Which value of the pressure gives KNbO3 (R3m) the wanted lattice parameter a

At which pressure does the lattice parameter a of KNbO3 (R3m) come to 5.727 Å, within 0.004 Å? We answered this with PW91 calculations in SIESTA. Only 0, 2, 4 and 6 GPa are available as settings for the runs.

A first calculation at 6 GPa yields 5.647 Å. It is known that pressure usually shortens the lattice parameters. The result so far was too low, so the next setting was 4 GPa. This gave 5.670 Å. From a straight line through the last two results, the target lies at about -1.0 GPa. At 0 GPa, the closest setting, the value is 5.724 Å. This meets the target within the tolerance. The search required three runs.

All runs described above are collected in the following table, in order.

```
pressure (GPa),a (Å)
6,5.647
4,5.670
0,5.724
```